The search covers 12 crystals of four elements. Goal: a band gap of 3.0 eV, within 0.2 eV. Each candidate is run separately with HSE06@PBE in GPAW 26.7.0. Structures come from an earlier relaxation with LDA. The mean atomic mass is already known for every candidate:

\begin{tabular}{lr}
\hline
candidate & mean atomic mass (u) \\
\hline
KLaSn2O6 (P4/mmm) & 51 \\
Li3Zn2SbO6 (C2/m) & 31 \\
BaZr2PbO6 (Amm2) & 62 \\
Zn4Si3GeP8 (P-4) & 42 \\
ZrGe2SnO6 (P4/mmm) & 45 \\
Al3In3As5P (P3m1) & 69 \\
ZnAlBiS4 (I-4) & 61 \\
AlIn2As2P (Cm) & 73 \\
Lu2AlGaO6 (C2/m) & 54 \\
AlGaInAs3 (Pmm2) & 73 \\
ZnCd3Te2Se2 (Cmm2) & 102 \\
Y3Al2In3N8 (Cm) & 49 \\
\hline
\end{tabular}

For crystals of four elements, a higher mean atomic mass has mostly come with a smaller band gap in earlier results, and the choice uses this.

To begin, ZnAlBiS4 was calculated. It gives 1.6 eV. Too low. A crystal with a lower mean atomic mass comes next: ZrGe2SnO6, at 45 u. It gives 3.0 eV. With this result, the crystal sought is identified.